## A target shear modulus among crystals of space group Fm-3m

We're looking through 10 crystals of space group Fm-3m for a shear modulus of 57.0 GPa, with a tolerance of 2.0 GPa. The shear modulus of each candidate is calculated with PET-OMat-S in UPET as we go.

Here is the volume per atom for every candidate, taken from earlier calculations:

```
candidate	volume per atom (Å³)
Sr2FeSO6	11.275
Ni6Cu2C	10.502
BaSrHf2O6	14.506
Fe3Ge	11.568
CrMoS6	24.099
Ti3Ga	16.451
TiMo3	15.703
ZrNiF6	16.478
Cs2NaBiF6	20.340
GaPb3	29.556
```

Going by earlier results for crystals of space group Fm-3m, those whose volume per atom is larger mostly have a shear modulus that is lower. That steers the next pick.

The first candidate is BaSrHf2O6, and it gives 99.4 GPa.

The value is too high. A crystal with a larger volume per atom is taken next, CrMoS6 (24.099 Å³), and gives 20.5 GPa.

Taking a straight line through the last two results, the target lands at a volume per atom near 19.661 Å³, so we try Cs2NaBiF6, at 20.340 Å³, and get 15.6 GPa.

Here the rule of thumb fails, since Cs2NaBiF6 ends up further from the target, so something besides the volume per atom plays a part. Since the value is too low, we picked TiMo3, which has a smaller volume per atom of 15.703 Å³. The result is 57.2 GPa.

Here we have it: this crystal is the one we wanted.